The workflow varies the strain along [100] under uniaxial stress for SiGe7 (Cm). It stops when the calculated band gap is within 0.01 eV of 0.39 eV. All runs use r2SCAN in GPAW 26.7.0. The available settings are limited to 0, +0.75, +1.5 and +2.25 %.

Run one uses +0.75 %. It yields 0.48 eV. The value is too high. One run is not enough to know which way to go. A second run at 0 % provides this. It gives 0.54 eV.

The value moved further from the target. The setting is changed in the other direction, to +1.5 %. There the value is 0.39 eV. This value lies within the tolerance. The search is complete after three runs.

Each run of the workflow has one row in the table below. The rows keep the order of the runs.

```
strain (%),band gap (eV)
0.75,0.48
0,0.54
1.5,0.39
```